### The density of NiPt3Si3Ge (Pm) as a function of biaxial strain in the (001) plane: locating the target

This part of the work searches over biaxial strain in the (001) plane for NiPt3Si3Ge (Pm) until its density matches 11.231 g/cm³ to within 0.020 g/cm³, using MACE-MPA-0 calculations in MACE 0.3.16. Runs are only possible at -1.6, -0.8, 0, +0.8 and +1.6 %.

First up is the run at 0 %, which gives 11.120 g/cm³.
So far the result is too low. Since stretching a crystal usually lowers its density, we moved to −1.6 % next, and that gave 11.280 g/cm³.
The linear estimate from the two most recent runs is about −1.11 %, so we went to the nearest available setting, −0.8 %. That gives 11.199 g/cm³.
Settings −1.6 % and −0.8 % are neighbours, and the target of 11.231 g/cm³ lies between their results, but neither result is within the tolerance. The closest is −0.8 %, with 11.199 g/cm³. A straight line between the two results reaches 11.231 g/cm³ at about −1.12 %.